Target: a volume per atom of 12.951 Å³ for Ti2AlN (P6_3/mmc), within 0.020 Å³. Variable: biaxial strain in the (0001) plane. Method: PBE in the unnamed code. The available settings are limited to -2.4, -1.6, -0.8 and 0 %.

Run 1 at 0 % yields 13.239 Å³.

The value is too high. Since stretching a crystal usually gives it more volume, the next setting is -1.6 %, which gives 12.946 Å³. The target is 12.951 Å³, and this result is within tolerance. The search ends after two runs.